For Si7SnC8 (Pm), the task is to find the biaxial strain in the (001) plane at which the volume per atom comes to 11.02 Å³, give or take 0.03 Å³. The runs were done with PBE in VASP. One thing to be aware of is that the setting cannot be varied freely. Runs are possible at -1.5, -0.75, 0, +0.75 and +1.5 % and at no other values.

The first run, at +0.75 %, gives 11.31 Å³. The current result is too high, and stretching a crystal usually gives it more volume. Putting those two together, the next setting to try was 0 %. It gave 11.16 Å³. Drawing a straight line through the last two results puts the target at roughly -0.70 %. The closest setting I could use is -0.75 %, and it gives 11.01 Å³. So -0.75 % does it, with 11.01 Å³ against a target of 11.02 Å³. In total the search needed three runs.